The maximum atomic spin moment of VWO4 (Cmmm) is to reach 1.453 μB, within 0.008 μB, by a suitable choice of strain along [100] under uniaxial stress. Calculations with WC in SIESTA find it. Only the settings -2.4, -1.2, 0, +1.2 and +2.4 % can be used for runs.

At -2.4 %, the first run gives 1.530 μB. Too high already at the end setting: this leaves only the settings on one side. Trying -1.2 % next gives 1.501 μB. The last two runs, joined by a straight line, meet the target at about +0.8 %. At +1.2 %, the nearest setting, the result is 1.429 μB. By a straight line through the last two runs, the target lies at about +0.4 %. Running 0 %, the closest available, yields 1.468 μB. The target 1.453 μB falls between the results for the adjacent settings 0 % and +1.2 %, and neither lies within the tolerance. The closest result is 1.468 μB, for 0 %. A linear estimate gives about +0.5 %.